Control of maximum zone-centre phonon frequency without LO shift in Mg2Sn (antifluorite) by pressure

Problem: determine the pressure that gives Mg2Sn (antifluorite) a maximum zone-centre phonon frequency without LO shift of 245 cm⁻¹ ± 1 cm⁻¹. Method: PBEsol, as run in SIESTA. Only the settings 0, 1, 2 and 3 GPa can be computed.

The search starts at 0 GPa. The result there is 238 cm⁻¹.

An extreme setting was used first, and the value it produced is below the target. Because no setting lies further out, the search proceeds inward to 1 GPa, which gives 240 cm⁻¹.

A straight line through the last two points puts the target near 3.5 GPa. We run at 3 GPa, the nearest available setting, and obtain 256 cm⁻¹.

A linear estimate gives about 1.6 GPa. The next run uses the nearest available setting, 2 GPa, and yields 245 cm⁻¹.

The result lies within the tolerance of the target value, and the search stops after four runs.